Which of 11 crystals of space group R-3m that contain silicon has a longitudinal speed of sound of 5.39 km/s, within 0.10 km/s? The longitudinal speed of sound is calculated with PET-OMat-S in UPET 0.3.1, one candidate at a time. Earlier calculations give the mean nearest-neighbour distance of each candidate, as listed in the table below.

| candidate | mean nearest-neighbour distance (Å) |
|---|---|
| Hf2SiC | 2.414 |
| Co2Ni3Si10 | 2.312 |
| Hf2NiRuSi2 | 2.519 |
| NbWSi2 | 2.527 |
| LaCo2Si | 2.488 |
| CoNi4Si10 | 2.322 |
| CoIrSi4 | 2.338 |
| NiIrSi4 | 2.380 |
| SiSn4 | 2.728 |
| VCoSi4 | 2.352 |
| NiPtSi4 | 2.385 |

For crystals of space group R-3m that contain silicon, earlier results show that mean nearest-neighbour distance and longitudinal speed of sound mostly move in opposite directions: a larger mean nearest-neighbour distance usually means a lower longitudinal speed of sound. The choice follows from this.

Our first choice is Hf2SiC, and its longitudinal speed of sound is 4.87 km/s.

To bring the value up, we pick a crystal whose mean nearest-neighbour distance is smaller: VCoSi4, at 2.352 Å. The result is 7.20 km/s.

The linear estimate from the last two results is a mean nearest-neighbour distance of about 2.400 Å. Of the crystals left, NiPtSi4, at 2.385 Å, is nearest, and it gives 4.90 km/s.

A straight line through the last two results puts the target at a mean nearest-neighbour distance of about 2.378 Å. Among the remaining candidates, NiIrSi4 comes nearest, with 2.380 Å, and gives 5.39 km/s.

This meets the target: NiIrSi4 gives 5.39 km/s, close enough to 5.39 km/s.